# A worked example: strain along [0001] under uniaxial stress and the minimum direct gap of GaBSbP (P3m1)

For GaBSbP (P3m1), we look for the strain along [0001] under uniaxial stress that gives a minimum direct gap of 0.68 eV (within 0.02 eV). Calculations with PBE in GPAW 26.7.0 will tell us. The answer must come from the settings we can actually run. Those are -4.5, -3, -1.5 and 0 %, and only those.

The first run is at 0 %. It gives 0.78 eV. We started at the extreme setting. The value was too high. So we can only move in one direction, and -1.5 % comes next. It gives 0.67 eV. This is within the tolerance, and the search ends. In total we made two runs. For the exact target of 0.68 eV, interpolation between the runs gives about -1.36 %.